Adjustment of the mean nearest-neighbour distance of Ir2B3 (C2/m) by thickness of a film with (100) faces

This entry records the search for the thickness of a film with (100) faces at which the mean nearest-neighbour distance of Ir2B3 (C2/m) reaches 1.967 Å, within 0.001 Å. Each run is a PBE calculation performed in GPAW. Calculations are available only at the following settings: 5.2, 10.5, 15.7 and 20.9 Å.

A first calculation at 20.9 Å returns 1.988 Å. At the extreme setting used first, the value was too high. This leaves only the settings on one side to be tried. The run at 15.7 Å gives 1.979 Å. The last step moved the value in the right direction but not far enough, so the next run is made further on, at 5.2 Å. It gives 1.964 Å. The target thus lies between the results at 5.2 Å and 15.7 Å, so the next run is made at 10.5 Å, between the two. It gives 1.966 Å. The deviation from the target is within the tolerance, and the search stops here.

Each of the preceding runs appears below, listed in the order of calculation.

| thickness (Å) | mean nearest-neighbour distance (Å) |
|---|---|
| 20.9 | 1.988 |
| 15.7 | 1.979 |
| 5.2 | 1.964 |
| 10.5 | 1.966 |